# Finding a crystal with the right effective hole mass among crystals that contain sodium

The question here is which of 10 crystals that contain sodium has an effective hole mass of 0.7 mₑ, within 0.1 mₑ. We calculate the effective hole mass one candidate at a time with PBE in SIESTA.

Here is the band gap for each candidate, known from earlier calculations:

```
candidate,structure,band gap (eV)
NaH,rock salt,3.77
Na3LiNb4O12,R3,3.95
NaMn2InTe4,I-42m,1.19
NaCa2Nb3O10,P4/mmm,1.50
NaLiTa2O4,P-3m1,1.60
Na2MoO4,spinel,4.17
NaO,P-62m,1.68
Na3LiH4,Pm-3m,3.53
Na4VSbAs4,I222,0.93
Na2YTe2F,Cmmm,0.87
```

Earlier results give a useful rule for crystals that contain sodium: where the band gap is larger, the effective hole mass is mostly larger as well. We let this guide the choice.

The first candidate is Na2MoO4, which gives 4.3 mₑ. The result exceeds the target. The next choice, Na2YTe2F, has a smaller band gap of 0.87 eV and gives 0.7 mₑ. This result is close enough to 0.7 mₑ, which makes it the crystal we were after.